### CaS (rock salt): the pressure required for a given lattice parameter a

It was to be found at which pressure the lattice parameter a of CaS (rock salt) comes to 5.602 Å, within 0.004 Å. For this, calculations were run with PET-OMAD-S in UPET. The answer has to be looked for among 0, 1, 2 and 3 GPa, since runs are possible at these settings only.

The first run, at 0 GPa, gave 5.633 Å. The run so far gave a value that is too high, and pressure usually shortens the lattice parameters. This points towards 1 GPa, which was run next and gave 5.603 Å. The target of 5.602 Å is met within the tolerance, so no further runs were needed.